The mean nearest-neighbour distance of NbN (NiAs type) depends on the thickness of a film with (10-10) faces. Using PBE in CP2K, we search for the setting that brings it to 2.177 Å, within 0.002 Å. Calculations can be carried out only at the following settings: 5.1, 7.7, 10.2 and 12.8 Å.

Starting at 12.8 Å, the value comes out as 2.186 Å. An initial value above the target, obtained at the limit of the range, left settings on only one side to try. Next was 10.2 Å: 2.178 Å. This result lies within the tolerance of the target, and the search ends here.